The question here is at which biaxial strain in the (001) plane the strain normal to the plane of NiPd2PtSi4 (Pm) reaches −1.88 %, within 0.20 %. Calculations with SevenNet-l3i5 in SevenNet 0.13.0 are used to answer it. Only the settings -1.5, -0.75, +0.75 and +1.5 % were available for the runs.

The first run, at −0.75 %, gives 1.00 %. It is known that a crystal that is stretched in a plane usually gets thinner across it. With the present value too high, the next run therefore uses +0.75 %, which yields −0.97 %. According to a linear estimate from the last two runs, the target lies near +1.44 %. The closest available setting, +1.5 %, gives −1.92 %. This is within the tolerance, so the search ends here.